The task is to identify which of 9 crystals of space group P4/mmm has a longitudinal speed of sound within 0.070 km/s of 6.003 km/s, calculating the longitudinal speed of sound with SevenNet-0 in SevenNet for one candidate at a time.

The following table gives the known mean atomic mass of every candidate.

```
candidate  mean atomic mass (u)
Al5CoNi4                     43
HfTaO4                       71
LuAl2BiO6                    53
CaTe3                       106
Co6NiPt                      76
NbMoSi4                      50
WMoO6                        47
TiCdSO2                      45
LiNiO2                       24
```

Earlier results for crystals of space group P4/mmm show that those with a higher mean atomic mass mostly have a lower longitudinal speed of sound. This guides the choice of candidates.

The first candidate is NbMoSi4, with a longitudinal speed of sound of 6.702 km/s. To bring the value down, HfTaO4 is chosen for its higher mean atomic mass of 71 u. It yields 5.814 km/s. Below target, so the search moves to LuAl2BiO6, with a lower mean atomic mass (53 u), and obtains 6.457 km/s. Based on the results so far and the search rule, the wanted crystal should have a mean atomic mass between 53 u and 71 u. None of the untried candidates lies in this range. The closest result was that of HfTaO4, at 5.814 km/s.